SnO2 (rutile): finding the biaxial strain in the (110) plane that gives the wanted band gap

I wanted the biaxial strain in the (110) plane at which SnO2 (rutile) has a band gap of 1.290 eV, to within 0.040 eV. To find it, I ran LDA in CP2K. Runs are possible at -2, -1, 0, +1 and +2 % and at no other settings.

Starting at 0 %, I get 1.080 eV. The value is below the target. To see which direction raises it, I ran −2 % next and got 1.496 eV. A straight line through the last two runs reaches the target at about −1.0 %. The nearest setting available is −1 %, which gives 1.287 eV. That is close enough to 1.290 eV, so I ended the search here.